The biaxial strain in the (100) plane at which Ti2CoCu (P4/mmm) reaches a given in-plane stress

This part of the data set asks at which biaxial strain in the (100) plane the in-plane stress of Ti2CoCu (P4/mmm) reaches 1.26 GPa, within 0.20 GPa. The answer comes from calculations with PBE in VASP 6.6.1. Within this data set, results can only be looked up at -2, -1, +1 and +2 %.

A first run is made at -1 %. It gives -1.38 GPa. Because more stretching needs more tensile stress, a value that is too low tells us which side to search next. The next setting is +2 %, with a result of 2.55 GPa.

Drawing a straight line through the last two results puts the target near +1.0 %. The closest setting that can be used is +1 %, and it gives 1.33 GPa. The result is within the tolerance, so the search stops here.